### Matching a target Debye temperature within a set of crystals that contain molybdenum

This search examines 12 crystals that contain molybdenum for a Debye temperature of 466 K, with a tolerance of 9 K. Each candidate is calculated individually with PET-OMAD-S, using UPET. The candidates and their mean nearest-neighbour distance, as known from earlier calculations, are given in the table below.

\begin{tabular}{lr}
\hline
candidate & mean nearest-neighbour distance (Å) \\
\hline
MoPb2 (P6\_222) & 2.94 \\
Al2Mo (CdI2 type) & 2.60 \\
WMoO6 (R-3m) & 1.90 \\
Zr2MoN3 (P-3m1) & 2.22 \\
MgMoN2 (P3m1) & 2.11 \\
TaVMoP3 (P-6) & 2.42 \\
HfTaMoC3 (Imm2) & 2.21 \\
Ta2NbMoP4 (Pmm2) & 2.49 \\
Zr2WMoN4 (Cm) & 2.19 \\
ZrMoSi4 (Cmme) & 2.61 \\
TaMoN2 (Pmm2) & 2.19 \\
V2Mo (cubic Laves) & 2.59 \\
\hline
\end{tabular}

The choice of candidates is guided by earlier results for crystals that contain molybdenum, in which a larger mean nearest-neighbour distance mostly accompanies a lower Debye temperature. The first candidate is MgMoN2, with a calculated Debye temperature of 657 K. The value is above the target. A larger mean nearest-neighbour distance is therefore sought, and V2Mo (2.59 Å) is calculated next, giving 406 K. A straight line through the last two results puts the target at a mean nearest-neighbour distance of about 2.48 Å. Of the remaining candidates, Ta2NbMoP4 comes closest, at 2.49 Å, and gives 464 K. Accordingly, this is the crystal sought, and the search is concluded.